**Which of the crystals that contain nitrogen reaches a target density**

We search 9 crystals that contain nitrogen for one with a density of 7.791 g/cm³ within 0.100 g/cm³, calculating the density with LDA in VASP for one candidate at a time.

For every candidate, the mean atomic mass is already known and appears in the following table.

| candidate | structure | mean atomic mass (u) |
|---|---|---|
| Sc2AlN3 | C2/m | 26 |
| B2AsN | Pm | 28 |
| ZnSiN2 | P-6m2 | 30 |
| GaInN2 | Cm | 53 |
| KLi2BN2 | I4/mmm | 15 |
| Sc3AlIn2N6 | C2/m | 40 |
| BePbN2 | I-42d | 61 |
| Sc6InN7 | Immm | 34 |
| ZrTiCN | P4/mmm | 41 |

Among crystals that contain nitrogen, a higher mean atomic mass mostly goes with a higher density in earlier results. We use this trend to choose the next candidate. The search begins with Sc2AlN3, which yields 4.368 g/cm³. The value falls short of the target, and we choose GaInN2, whose mean atomic mass is higher at 53 u. It gives 6.779 g/cm³. Being below the target, this points to a crystal with a higher mean atomic mass, and BePbN2, at 61 u, yields 8.708 g/cm³. Search terminated without result. From the results so far and the search rule, the sought crystal should have a mean atomic mass between 53 u and 61 u. None of the untried candidates falls in this interval. Closest value obtained: 8.708 g/cm³, for BePbN2.